Among 11 crystals that contain germanium, I looked for one with a minimum direct gap of 2.4 eV (within 0.1 eV), calculating candidates one by one with PBE in VASP.

For each candidate, the mean nearest-neighbour distance from earlier calculations is as follows.

```
candidate       structure  mean nearest-neighbour distance (Å)
Zr2HfGeO8              Cm                                1.996
RuGe          zinc blende                                2.380
GeSn3O8               R-3                                1.998
GeSnN2                R3m                                1.969
Ti3GeO8             P-4m2                                1.930
Si2GeSn3Se12           P1                                2.410
Si3Ge5                 Cm                                2.414
GeSnSb4S8              Cm                                2.524
ZrHfGe2O6          P4/mmm                                2.221
Sc4GeSnTe8           C222                                2.912
HfGePb2N4              Cm                                2.026
```

Among crystals that contain germanium, a larger mean nearest-neighbour distance has generally gone together with a smaller minimum direct gap in earlier results. The selection here is guided accordingly.

For the first candidate, ZrHfGe2O6, the minimum direct gap comes out as 1.4 eV. Since the result is below the target, I chose a crystal with a smaller mean nearest-neighbour distance, namely Ti3GeO8 (1.930 Å), which gave 2.3 eV. That matches the target of 2.4 eV, so this crystal is the one looked for.